Using G0W0@PBEsol in VASP, we seek the biaxial strain in the (010) plane for which the band gap of AlGa2As2P (Imm2) comes to 1.77 eV, allowing a tolerance of 0.03 eV. Before these calculations, the structures had been relaxed with PBEsol. Runs were possible at -3, -2, -1 and 0 % and at no other settings, which limits the question to these points.

A first calculation at 0 % gives 1.92 eV.

With the first run at a limit of the range and its value too high, the search could move in one direction only. It turned next to -1 %, and the result was 1.78 eV.

This meets the target of 1.77 eV within the tolerance, and the search stops.